Pressure as a control parameter for the volume per atom of BaZrO3 (cubic perovskite)

The volume per atom of BaZrO3 (cubic perovskite) was calculated with SIESTA 5.4.2 at the PBE level for several values of the pressure, until a value of 14.9 Å³ was reached within 0.1 Å³. Runs can be performed only at the settings 0, 3, 6 and 12 GPa, and no intermediate values are accessible.

A first run at 0 GPa gave 15.2 Å³.
The value obtained so far was too high. Since pressure lowers the volume per atom, the search moved to 6 GPa, which gave 14.6 Å³.
A straight line through the last two runs reaches the target at about 3.0 GPa. The nearest available setting, 3 GPa, gave 14.9 Å³.
The deviation from the target of 14.9 Å³ is smaller than the tolerance, and the search was stopped at this point.